**Searching among films with (0001) faces for a chosen electron affinity**

This section asks which of 9 films with (0001) faces reaches an electron affinity of 4.906 eV, to within 0.070 eV. Candidates are calculated one by one with PW91 in VASP. The geometries used here come from an earlier relaxation with PBEsol.

Earlier calculations provide the band gap of the candidates. The following table summarises them.

```
candidate         crystal structure                    film  band gap (eV)
Si3N4(0001)                  P6_3/m                   7.3 Å            1.9
SiO2(0001)                   P3_121                   5.5 Å            3.4
TiZnO3(0001)                    R-3                   9.2 Å            3.1
Si(0001)                   P6_3/mmc         9.5 Å, H-capped            0.9
Ba3GaN3(0001)                     –  8 Å, Ga at the surface            0.6
Ba9GaIn2N9(0001)                  –  8 Å, In at the surface            0.7
Ba9Al2GaN9(0001)                  –  8 Å, Al at the surface            0.7
Ba9Sc2GaN9(0001)                  –  8 Å, Sc at the surface            0.4
Sc2O3(0001)                   P-3m1                  16.6 Å            3.7
```

Earlier results for films with (0001) faces show that those with a larger band gap mostly have a larger electron affinity. This guides the choice of candidates.

The search starts with Si3N4(0001), which gives 3.914 eV. A result that is too low calls for a larger band gap. The candidate SiO2(0001) has 3.4 eV. It yields 4.889 eV. This value is within the tolerance. The search thus ends after two runs with this crystal.